# Screening maximum zone-centre phonon frequencies without LO shift of crystals of four elements

Using MACE-MPA-0 in MACE, candidates from 9 crystals of four elements are calculated one after the other until one has a maximum zone-centre phonon frequency without LO shift within 20.0 cm⁻¹ of 304.7 cm⁻¹. Known bulk moduli of the candidates, taken from earlier calculations:

| candidate | structure | bulk modulus (GPa) |
|---|---|---|
| In5As2P2N | R3m | 65.8 |
| AlGa4BP6 | Cm | 81.7 |
| BaSrHf2O6 | Pmm2 | 160.1 |
| MgTi4MnO8 | F-43m | 157.3 |
| Sr2LaIrO6 | R-3 | 115.1 |
| TaNbCu2O6 | R-3 | 199.2 |
| NbRhIr2O8 | Imm2 | 232.6 |
| SrHgPI | Pmm2 | 21.6 |
| Cd3TeSeS | P3m1 | 39.5 |

Previous data on crystals of four elements link a higher bulk modulus to a higher maximum zone-centre phonon frequency without LO shift in most cases, and that steers which candidate comes next.

For AlGa4BP6, the first candidate, the calculated maximum zone-centre phonon frequency without LO shift is 501.1 cm⁻¹. Too high. Next is SrHgPI, which has a lower bulk modulus (21.6 GPa), giving 305.0 cm⁻¹. This is the crystal we were looking for, so the search stops here.